Which biaxial strain in the (0001) plane gives SiC (R3m) the wanted mean nearest-neighbour distance

The aim is the biaxial strain in the (0001) plane at which the mean nearest-neighbour distance of SiC (R3m) comes to 1.8873 Å, within 0.0008 Å. The runs use Tersoff in LAMMPS. The accessible settings are limited to -0.8, 0, +0.8 and +1.6 %.

At +1.6 %, the first run yields 1.8926 Å.

The current value is too high, and stretching a crystal usually moves its atoms apart. This points to 0 % as the next setting. It gives 1.8876 Å. This is within the tolerance, so the search ends.